This section finds the pressure giving WS3 (P-42_1m) a lattice parameter c of 3.67 Å, within 0.01 Å, using optB88-vdW calculations in CP2K 2026.2. Calculations are available only at 0, 0.5, 1 and 2 GPa.

A first calculation at 0 GPa gives 3.75 Å. 0.5 GPa is chosen next. The value so far is too high, and pressure usually shortens the lattice parameters. The run with 0.5 GPa gives 3.72 Å.

The last two runs, joined by a straight line, give an estimate of 1.33 GPa. At 1 GPa, the nearest setting available, the result is 3.69 Å. Right direction, insufficient step. Next run at 2 GPa: 3.63 Å. Result: no setting within the tolerance. Neighbouring settings 1 GPa and 2 GPa give values on either side of 3.67 Å. The nearer one is 1 GPa, at 3.69 Å. Interpolating linearly, 3.67 Å would be reached at about 1.33 GPa.